This section describes a search among 8 crystals of space group P3m1 for a maximum zone-centre phonon frequency without LO shift of 595.09 cm⁻¹, allowing 7.00 cm⁻¹. Candidates are calculated one at a time with MACE-MPA-0 in MACE. The following table gives the bulk modulus for each candidate. All values come from earlier calculations.

```
candidate   bulk modulus (GPa)
Al3In3AsP5               76.08
Si5Pb                    69.54
MgCdCuO3                 99.76
V3Ge2Sn2C3               93.36
Al6AsP5                  94.36
Al3Ga3AsP5               85.86
TiVCN                   275.19
Cd3HgSeS3                46.74
```

Earlier results for crystals of space group P3m1 show that those with a higher bulk modulus mostly have a higher maximum zone-centre phonon frequency without LO shift. We use this to guide the choice among the candidates. The search opens with Cd3HgSeS3, which gives 266.69 cm⁻¹. This is too low, so the next candidate should have a higher bulk modulus. We take TiVCN, with a bulk modulus of 275.19 GPa, and obtain 657.53 cm⁻¹. Since the value is too high, we choose Al6AsP5, which has a lower bulk modulus of 94.36 GPa. The calculation yields 445.06 cm⁻¹. Too low. Following the rule of thumb, we move to a higher bulk modulus and calculate MgCdCuO3 (99.76 GPa), which gives 539.23 cm⁻¹. At this point the search has come up empty. Read through the rule that steered the search, the results so far suggest that the crystal we want should have a bulk modulus between 99.76 GPa and 275.19 GPa. None of the candidates we have not yet tried has a value in that window. Of all the crystals computed, MgCdCuO3 came closest, at 539.23 cm⁻¹.